# A crystal with a chosen Debye temperature among crystals that contain oxygen

For 9 crystals that contain oxygen I look for a Debye temperature of 594 K, allowing 8 K. The Debye temperature is calculated in UPET 0.3.1 with PET-OMAD-S, one candidate after another. For each candidate, the table gives its volume per atom from earlier calculations.

| candidate | volume per atom (Å³) |
|---|---|
| Rh2O3 (R-3c) | 10.4 |
| Re3MoO12 (P4/mmm) | 13.3 |
| MgGeO3 (R-3) | 9.8 |
| Rb2NbSbO6 (Fm-3m) | 13.1 |
| WMoO6 (P2_1) | 13.7 |
| SrO (rock salt) | 16.8 |
| TiO2 (I4_1/amd) | 11.3 |
| SrCaO2 (P4/mmm) | 15.3 |
| ZrGeO4 (I4_1/a) | 10.4 |

I choose candidates with the help of earlier results for crystals that contain oxygen: in these, the volume per atom and the Debye temperature mostly move in opposite directions, so a larger volume per atom points to a lower Debye temperature.

A first calculation, for SrO, gives a Debye temperature of 426 K. That is too low, so I turn to a crystal with a smaller volume per atom: Rb2NbSbO6, whose volume per atom is 13.1 Å³. It gives 597 K. This is the crystal I was looking for.